Matching a required surface energy within films that contain gallium

There are 12 films that contain gallium to choose from, and the goal is a surface energy of 0.43 J/m² within 0.03 J/m². Candidates are calculated in turn with PBE in VASP.

Here is the mean nearest-neighbour distance of each candidate, taken from earlier calculations:

| candidate | crystal structure | film | mean nearest-neighbour distance (Å) |
|---|---|---|---|
| Ga3SbAsP(11-20) | P3m1 | 8.2 Å | 2.454 |
| GaP(11-20) | wurtzite | 3.9 Å | 2.305 |
| Ga2O3(0001) | R-3c | 6.8 Å | 1.887 |
| Ga2InP3(110) | Cmc2_1 | 7.8 Å | 2.366 |
| GaIn2Sb2As(010) | Imm2 | 13.5 Å | 2.668 |
| AlGa2Sb3(11-20) | P3m1 | 6.6 Å | 2.688 |
| ScGaN2(11-20) | P3m1 | 10.2 Å | 1.966 |
| GaIn2N3(100) | Cmc2_1 | 15.6 Å | 2.032 |
| GaAuAsP(11-20) | R3m | 7.8 Å | 2.369 |
| AlGaPN(11-20) | R3m | 3.5 Å | 1.950 |
| Ga4CdAs4Se(11-20) | R3m | 6.2 Å | 2.482 |
| GaIn4As3P2(100) | Imm2 | 4.2 Å | 2.522 |

Earlier results for films that contain gallium show that those with a larger mean nearest-neighbour distance mostly have a lower surface energy. That guides the choice of the next candidate. The first candidate is GaIn2Sb2As(010), with a surface energy of 0.38 J/m². The last result lies below the target. Going to a smaller mean nearest-neighbour distance, the choice is GaIn4As3P2(100) with 2.522 Å, giving 0.41 J/m². The value is acceptably close to 0.43 J/m², which makes this crystal the answer.